Search over strain along [11-20] under uniaxial stress for Mo2SeS3 (P3m1). Target volume per atom: 17.834 Å³ within 0.020 Å³. Each run is a PBE+D3(BJ) calculation in VASP 6.6.1. Calculations can be done for 0, +1.2, +2.4 and +3.6 % and for no other settings.

The first run is at +1.2 %. It gives 17.977 Å³. Current value: too high. Since stretching a crystal usually gives it more volume, the search moves toward 0 %. The run at 0 % gives 17.842 Å³. This is within the tolerance. The search ends here.